The question is at which biaxial strain in the (001) plane the in-plane stress of TiMo (Cmmm) reaches 2.75 GPa, within 0.30 GPa. This is answered by calculations with r2SCAN in GPAW. Calculations can be carried out at -1.5, -0.75, +0.75 and +1.5 % only.

A first calculation was made at +0.75 %, giving 1.70 GPa.
The value so far is too low. Since more stretching needs more tensile stress, the next run uses +1.5 %, which gives 3.32 GPa.
No available setting reaches the target of 2.75 GPa within tolerance. It is bracketed by the neighbouring settings +0.75 % and +1.5 %, of which +1.5 % is closer, with 3.32 GPa. From a straight line between the two results, the target would be met at about +1.24 %.